Starting from 8 crystals that contain lead, candidates were calculated one by one with MACE-MPA-0 in MACE to find one with a Debye temperature of 200 K, within 5 K.

Earlier calculations had already given the mean nearest-neighbour distance for every candidate, as shown in the following table.

<table>
<tr><th>candidate</th><th>structure</th><th>mean nearest-neighbour distance (Å)</th></tr>
<tr><td>SiGePbN4</td><td>Pm</td><td>1.84</td></tr>
<tr><td>LaNbPb2O6</td><td>C2/m</td><td>2.16</td></tr>
<tr><td>LiInPb2O6</td><td>P-31m</td><td>2.14</td></tr>
<tr><td>Zn3PbSe4</td><td>Pm-3m</td><td>2.81</td></tr>
<tr><td>Pb6SeS5</td><td>C2/m</td><td>3.00</td></tr>
<tr><td>Ba10Al10InPb</td><td>Pmm2</td><td>3.19</td></tr>
<tr><td>Sc2PbB2O7</td><td>R32</td><td>1.61</td></tr>
<tr><td>MgPb3</td><td>Cu3Au type</td><td>3.46</td></tr>
</table>

For crystals that contain lead, earlier results indicated that the Debye temperature is mostly lower where the mean nearest-neighbour distance is larger. This was used to pick candidates.

The first candidate was SiGePbN4, with a Debye temperature of 321 K. This was too high, so a crystal with a larger mean nearest-neighbour distance came next: Zn3PbSe4, with a mean nearest-neighbour distance of 2.81 Å. It gave 255 K. The value exceeded the target, so the search moved to a larger mean nearest-neighbour distance, taking MgPb3 (3.46 Å). It gave 114 K. From the last two results, a straight line pointed to a mean nearest-neighbour distance of about 3.06 Å. The remaining crystal closest to this was Pb6SeS5, with 3.00 Å. Its result was 198 K. This crystal met the target of 200 K and was therefore the one sought.